Which of 11 crystals of space group Cmmm that contain oxygen has a band gap of 1.32 eV, within 0.10 eV? We calculate the band gap with AM05 in SIESTA 5.4.2, one candidate at a time. Earlier calculations give the formation energy of each candidate, as the following table lists.

```
candidate  formation energy (eV/atom)
HfSiO4                         −3.030
Sr3ZnO4                        −2.380
ZrGeO4                         −2.398
TaBiO4                         −2.076
Mg3ZnO4                        −2.426
Ca3ZnO4                        −2.621
NbSeO                          −1.513
ZnCd3O4                        −1.149
ZrSiO4                         −2.955
NbWO4                          −2.231
WGeO4                          −1.652
```

The choice follows a trend from earlier results for crystals of space group Cmmm that contain oxygen: those with a higher formation energy mostly have a smaller band gap.

A first calculation for HfSiO4 yields 1.70 eV.

A higher formation energy should bring the value down, so we try ZrSiO4 (−2.955 eV/atom) and find 1.26 eV.

This value meets the target of 1.32 eV, so the search has found its crystal.